This search aims to identify, among 12 films with (110) faces, one whose density of states near the Fermi level equals 0.315 states/eV per atom within 0.030 states/eV per atom. The density of states near the Fermi level of each candidate is computed individually with PBE in CP2K 2026.2. Values of the mean nearest-neighbour distance from earlier calculations are available for all candidates and are collected below.

| candidate | crystal structure | film | mean nearest-neighbour distance (Å) |
|---|---|---|---|
| LaPtGe(110) | I4_1md | 7.6 Å | 2.688 |
| LiPd(110) | CsCl type | 6.2 Å | 2.549 |
| HfNbCN(110) | P4/mmm | 6.7 Å | 2.191 |
| TiAlCo2(110) | – | 8 Å, Ti at the surface | 2.437 |
| HfTiN2(110) | P4/mmm | 10.9 Å | 2.151 |
| Ni2IrRuSi4(110) | – | 8 Å, Ir at the surface | 2.460 |
| TaNbMo2(110) | Heusler | 6.8 Å | 2.758 |
| LaC2(110) | I4/mmm | 11.2 Å | 1.744 |
| VW2Si2Ge(110) | – | 9 Å, V at the surface | 2.574 |
| AlRu(110) | CsCl type | 8.4 Å | 2.592 |
| Ta(110) | bcc | 13.9 Å | 2.812 |
| NiPdSi2(110) | P2_1/m | 8.6 Å | 2.290 |

In earlier results for films with (110) faces, the densities of states near the Fermi level and mean nearest-neighbour distances mostly rise together: a larger mean nearest-neighbour distance goes with a higher density of states near the Fermi level. The search draws on this.

1. Beginning with Ta(110), the calculation yields a density of states near the Fermi level of 1.276 states/eV per atom.
2. The result lies above the target. Moving to a smaller mean nearest-neighbour distance, the next candidate is LaC2(110) (1.744 Å), which gives 0.333 states/eV per atom.

This lies within the tolerance, and the crystal is accordingly the one being looked for.